## Which pressure gives Ir (hcp) the lattice parameter c we want

The question here is at which pressure the lattice parameter c of Ir (hcp) reaches 4.365 Å, within 0.003 Å. We answer it with LDA calculations in VASP. The available settings are 0, 5, 10, 15 and 20 GPa, and no others can be run.

We start at 15 GPa and get 4.351 Å.

The value so far is too low. Since pressure usually shortens the lattice parameters, the next setting to try is 10 GPa, and it gives 4.366 Å.

This falls inside the tolerance, so the search is finished.

Interpolated between the runs, exactly 4.365 Å falls at about 10.33 GPa.